The goal is to find, among 11 crystals that contain molybdenum, a crystal with a minimum direct gap of 2.30 eV. A deviation of 0.03 eV is accepted. The minimum direct gap of each candidate is computed separately with HSE06@PBE in GPAW 26.7.0. All calculations start from structures that rev-vdW-DF2 had already relaxed.

The known mean atomic mass of each candidate is given in the following table.

```
candidate  structure  mean atomic mass (u)
WMoTe2SeS       P3m1                   108
W3MoSe8         Pmm2                   107
MoTeSe          C2/m                   101
WMo3Se4S4         Pm                    76
W2Mo2Te7S         Pm                   124
Mo2Te3S           Cm                   101
Mo4Se7S           Pm                    81
WMo3O8         P-6m2                    50
MoBr2O2           Cc                    58
WMoS4          P-6m2                    68
Mo4Te7S           Pm                   109
```

Earlier results indicate a rule for crystals that contain molybdenum. Those with a higher mean atomic mass mostly show a smaller minimum direct gap. The search relies on this rule.

The search begins with WMoTe2SeS, which gives a minimum direct gap of 1.26 eV. Too low, so we move to a lower mean atomic mass. The candidate is MoBr2O2, at 58 u. The calculation yields 2.32 eV. The tolerance is met by this crystal. The search took two runs in total.